Finding the pressure that sets the minimum direct gap of Hf3GeO8 (Cmmm)

The aim is to find the pressure at which Hf3GeO8 (Cmmm) has a minimum direct gap of 2.993 eV within 0.008 eV, using HSE06@PBE calculations in GPAW 26.7.0. Lattice parameters and atomic positions were fixed at the values from an r2SCAN relaxation. Runs are available only at 0, 3, 6, 9 and 12 GPa.

Run 1 at 0 GPa: 2.861 eV. A run at one limit of the range gave a value that is too low. The search can only move inward from there. Next comes 6 GPa, with a result of 2.955 eV.

The last two results, joined by a straight line, point to about 8.4 GPa. We run the nearest available setting, 9 GPa, and obtain 2.992 eV. The result matches the target of 2.993 eV within the tolerance, so the search stops after three runs.